I want to find the biaxial strain in the (110) plane at which Ba2TiSnO6 (P4/mmm) has a volume per atom of 13.25 Å³, within 0.02 Å³. For this I use rigid-ion Morse in LAMMPS. For this question I work with the settings -1, -0.5, 0, +0.5 and +1 % only, because those are the ones at which a run can be done.

The first run, at 0 %, gives 13.44 Å³. The current result is too high. I use the fact that stretching a crystal usually gives it more volume, so -0.5 % is the natural next step. It gives 13.35 Å³.

A linear estimate based on the last two runs points to about -1.06 %. At -1 %, the nearest available setting, the result is 13.26 Å³. This is near enough to 13.25 Å³, and the search is finished.

The next table gathers the runs described so far, listed in the order I ran them.

| strain (%) | volume per atom (Å³) |
|---|---|
| 0 | 13.44 |
| -0.5 | 13.35 |
| -1 | 13.26 |